Which of 11 crystals of three elements has a mean nearest-neighbour distance of 2.48 Å, within 0.02 Å? The mean nearest-neighbour distance is calculated for one candidate at a time with mBEEF in VASP 6.6.1.

For all candidates, the mean atomic mass is available in advance, as follows.

```
candidate             mean atomic mass (u)
Ga3AlAs4 (P-43m)                     66.98
Mg2Sc6C (Fm-3m)                      36.71
InCuSe2 (R-3m)                       84.08
Hf3TiN4 (P4/mmm)                     79.92
ZnCdSe2 (R3m)                        83.93
Ta2Al3Co (R-3m)                      83.63
Ti3WC4 (I4/mmm)                      46.94
ScPdP (half-Heusler)                 60.78
NbAl2W5 (P-4m2)                     133.26
ZrSnO4 (I4_1/a)                      45.66
NbWMo2 (P4/mmm)                     117.16
```

Earlier results for crystals of three elements show that those with a higher mean atomic mass mostly also have a larger mean nearest-neighbour distance. This relation guides the choice of the next candidate.

The first candidate is NbAl2W5, with a mean nearest-neighbour distance of 2.55 Å. Since the value exceeds the target, the next candidate has a lower mean atomic mass. This is NbWMo2 (117.16 u), which yields 2.74 Å. NbWMo2 does not follow the expected trend: its result lies further from the target. This shows that mean atomic mass is not all that counts. The search continues. Being too high, the last result points to a lower mean atomic mass. InCuSe2, with 84.08 u, is calculated next and gives 2.70 Å. The last value being too high, ScPdP follows, with a lower mean atomic mass of 60.78 u. It returns 2.59 Å. Drawing a straight line through the last two points gives a mean atomic mass of approximately 37.48 u. Among the candidates not yet calculated, Mg2Sc6C (36.71 u) is nearest, and it gives 2.49 Å. This is the crystal that was sought, and the search ends here.